At what share of Al replaced by Ga does the lattice parameter c of ScAl2InO6 (R3) reach 13.6380 Å, within 0.0300 Å? We answer this with SevenNet-0 calculations in SevenNet. Runs are limited to 0, 25, 50, 75 and 100 %, and no intermediate settings are available.

The initial calculation at 75 % yields 13.9006 Å.

As the result is too high and the direction of change is not yet known, a second calculation follows at 25 %. It yields 13.6200 Å.

The target value is thus reached within the tolerance, and the search ends at this point.